Search among 11 crystals that contain magnesium for a band gap of 0.386 eV within 0.090 eV, calculating one candidate at a time with PBEsol in VASP. Mean nearest-neighbour distance for each candidate, from earlier calculations:

\begin{tabular}{lr}
\hline
candidate & mean nearest-neighbour distance (Å) \\
\hline
MgNb (CsCl type) & 2.8717 \\
MgZn4S5 (R3m) & 2.3295 \\
MgCd3Sn4O8 (P3m1) & 2.0965 \\
Mg3Zn3Se4O2 (R32) & 2.2808 \\
MgZnO2 (Ima2) & 1.9685 \\
MgF2 (Pa-3) & 2.0177 \\
MgSnBi2O6 (P4/mmm) & 2.1054 \\
Mg3Zn5Te8 (Pm) & 2.6577 \\
Mg4Cu4Se3S5 (R3m) & 2.3361 \\
Mg2Cd (antifluorite) & 2.8842 \\
Li2MgCd (P6\_3/mmc) & 2.7461 \\
\hline
\end{tabular}

For crystals that contain magnesium, earlier results link a larger mean nearest-neighbour distance mostly to a smaller band gap, which guides the next choice.

First candidate: Mg4Cu4Se3S5, band gap 0.000 eV.

The value lies below the target, and a candidate with a smaller mean nearest-neighbour distance is taken: Mg3Zn3Se4O2 (2.2808 Å), which gives 0.000 eV.

That is too low, so the next candidate has a smaller mean nearest-neighbour distance: MgCd3Sn4O8, with 2.0965 Å. It gives 0.376 eV.

This crystal meets the target of 0.386 eV within tolerance. Search ends.